# Crystals of space group I-4m2: picking a crystal with the desired minimum direct gap

The task is to find, among 12 crystals of space group I-4m2, one whose minimum direct gap is 3.59 eV within 0.10 eV. The minimum direct gap comes from HSE03 calculations in VASP 6.6.1, run for one candidate at a time. Before these calculations, the structures had been relaxed with PBEsol. For each candidate the mean atomic mass is already available, as listed here.

| candidate | mean atomic mass (u) |
|---|---|
| CdHg2S3 | 101.6 |
| Ga2InSb3 | 103.3 |
| Ga2InP3 | 57.9 |
| Ga2InB2P5 | 43.1 |
| HfTiO4 | 48.4 |
| Al3SbAs2 | 58.8 |
| Ga3SbAs2 | 80.1 |
| Ga2InAs3 | 79.8 |
| YTaGe2O8 | 45.3 |
| Si2Ge | 42.9 |
| Be2CdS3 | 37.8 |
| TiSnO4 | 38.4 |

Earlier results for crystals of space group I-4m2 show that those with a higher mean atomic mass mostly have a smaller minimum direct gap. That guides the choice of the next candidate.

1. The first candidate is Ga2InAs3, with a minimum direct gap of 0.76 eV.
2. That is too low, so the next pick has a lower mean atomic mass: Be2CdS3, with 37.8 u. It gives 3.60 eV.

The value is acceptably close to 3.59 eV, which makes this crystal the answer.